## Matching a set minimum direct gap across crystals that contain oxygen

The question is which of 10 crystals that contain oxygen has a minimum direct gap of 2.7 eV, within 0.1 eV. The minimum direct gap is calculated for one candidate at a time with LDA in GPAW.

The formation energy of every candidate is known from earlier calculations. It is listed below.

| candidate | structure | formation energy (eV/atom) |
|---|---|---|
| Zr3HfO8 | Pmm2 | −3.87 |
| YTaO4 | I-4m2 | −3.55 |
| ScTaO4 | P-4m2 | −3.48 |
| Li2VSbO6 | R-3 | −2.23 |
| BaCO3 | P6_3/mmc | −2.47 |
| TaPb2BiO6 | I4/m | −1.97 |
| ZrHfPb2O6 | P4/mmm | −2.77 |
| NbAlO4 | P-4m2 | −3.07 |
| Sr2TiSnO6 | P4/mmm | −3.05 |
| Mg5CdO6 | Cm | −2.59 |

Among crystals that contain oxygen, a higher formation energy mostly goes with a smaller minimum direct gap. This rule comes from earlier results. It is used to pick the next candidate.

The calculation for BaCO3 comes first. Its minimum direct gap is 4.0 eV. The target is lower. Hence TaPb2BiO6 is tried, whose formation energy is higher at −1.97 eV/atom. Its value is 1.7 eV. If the last two results are joined by a straight line, the target corresponds to a formation energy of roughly −2.19 eV/atom. Among those not yet calculated, Li2VSbO6 (−2.23 eV/atom) is nearest, and the result is 2.0 eV. No match was found. For the wanted crystal, the formation energy should lie between −2.47 eV/atom and −2.23 eV/atom. This follows from the results so far and from the rule that guided the search. No candidate left untried falls between these values. The result nearest to this range was that of Li2VSbO6, at 2.0 eV.